**Finding the strain along [0001] under uniaxial stress at which SiC (P6_3mc) reaches a target band gap**

At which strain along [0001] under uniaxial stress does the band gap of SiC (P6_3mc) come to 2.09 eV, within 0.01 eV? This question is answered here with PBE calculations in the unnamed code. Only the settings 0, +1, +2 and +3 % were available for the runs.

A first run was made at +1 % and gave 2.16 eV. This value is higher than the target, and to find out which way to go a second run was made at 0 %, which gives 2.22 eV. According to a straight line through the last two points, the target lies at about +2.2 %. The nearest setting that can be used is +2 %, which gives 2.09 eV. Since this result lies within the tolerance, the search was complete after three runs.